This memo tracks a search on Hg2SO4 (P2/c). The biaxial strain in the (001) plane is varied until the density is 6.864 g/cm³ within 0.010 g/cm³. All runs use MACE-MPA-0+D3(BJ) in MACE. Runs are possible at -1.2, 0, +1.2 and +2.4 % only.

The first run is at 0 %. It gives 6.800 g/cm³. The value so far is too low. Since stretching a crystal usually lowers its density, the next setting is -1.2 %. It gives 6.867 g/cm³. This is within the tolerance. The search ends after two runs.